**A crystal with a set ionisation energy among films with (110) faces**

One at a time, 10 films with (110) faces are calculated with PBEsol in Quantum ESPRESSO 7.5 until one reaches an ionisation energy of 4.85 eV, within 0.10 eV.

From earlier calculations, the candidates have the following band gaps:

```
candidate,crystal structure,film,band gap (eV)
GaAs(110),zinc blende,12.1 Å,0.8
HgTe(110),zinc blende,6.9 Å,0.7
InCuSe2(110),I-42d,8.2 Å,0.7
RbNaF2(110),P4/mmm,5.3 Å,4.5
YScInN3(110),I4mm,4.7 Å,0.6
Ta2O5(110),Cmmm,7.4 Å,2.8
NaCl(110),rock salt,11.9 Å,4.4
Sc4AlN5(110),I4/mmm,6.6 Å,0.4
Al5B2N7(110),–,"11 Å, B at the surface",1.2
Si(110),Ia-3,"4.7 Å, H-capped",2.0
```

Among films with (110) faces, earlier results link a larger band gap to a higher ionisation energy in most cases. The search uses this.

1. For Si(110), the first candidate, the ionisation energy comes out as 5.01 eV.
2. Above the target. Next is Al5B2N7(110), whose band gap is smaller at 1.2 eV, giving 6.49 eV.
3. The value of Al5B2N7(110) went the wrong way, so the band gap does not settle the result on its own. The search continues. Since the result lies above the target, Sc4AlN5(110) comes next, with a smaller band gap of 0.4 eV. Its value is 3.61 eV.
4. Since the result lies below the target, HgTe(110) comes next, with a larger band gap of 0.7 eV. Its value is 4.86 eV.

With this result, the crystal sought is found after four runs.